**Tuning the mean nearest-neighbour distance of Cs2YAsSe (P-6m2) by biaxial strain in the (0001) plane**

At which biaxial strain in the (0001) plane does the mean nearest-neighbour distance of Cs2YAsSe (P-6m2) reach 3.0879 Å, within 0.0030 Å? Calculations with LDA in GPAW 26.7.0 answer this. Calculations can be done at -1, 0, +1 and +2 % and at no other setting.

A first calculation at 0 % yields 3.0716 Å. It is known that stretching a crystal usually moves its atoms apart. With the current value too low, the search continues at +1 %, which yields 3.0897 Å. This is within the tolerance, and the search ends. By interpolation between the runs, exactly 3.0879 Å corresponds to about +0.90 %.